To find the pressure at which ZrPbSeO2 (P4/mmm) has a lattice parameter c of 5.450 Å (within 0.010 Å), I ran a series of PBE calculations with CP2K. The calculations can only be done at 0, 2.5, 5, 7.5 and 10 GPa, not at values in between.

At 0 GPa, the first result is 5.534 Å. Because pressure usually shortens the lattice parameters, a result that is too high points toward 5 GPa. Running that setting gives 5.385 Å. A linear estimate from the last two results points to roughly 2.8 GPa. Running at 2.5 GPa, the nearest setting to that, gives 5.453 Å. This is close enough to the target of 5.450 Å, and the search ends after three runs.